At which pressure does the mean nearest-neighbour distance of ScAl2InO6 (P-3m1) reach 1.912 Å, within 0.001 Å? I answer this with PBEsol calculations in SIESTA 5.4.2. Available settings: 0, 3, 6 and 9 GPa. Calculations at other settings are not possible.

I start at 3 GPa and obtain 1.920 Å. The value so far is too high. Since pressure usually brings the atoms closer together, I moved to 6 GPa, which gives 1.912 Å. That is within the tolerance, so the search ends here.